We want the volume per atom of Ga3B3AsN5 (P3m1) to be 9.64 Å³, within 0.02 Å³. The question is which biaxial strain in the (0001) plane gives this. Calculations with PBE+D3(BJ) in VASP answer it. The runs can be done at -2.4, -1.6, -0.8 and 0 %. No other settings are possible.

The first run is at 0 %. It gives 9.95 Å³. We have a value that is too high. It is known that stretching a crystal usually gives it more volume. This points to −0.8 % as the next setting. That run gives 9.80 Å³. A straight line through the last two runs reaches the target at about −1.65 %. The nearest setting available is −1.6 %. It gives 9.65 Å³. This meets the target of 9.64 Å³ within the tolerance. The search took three runs.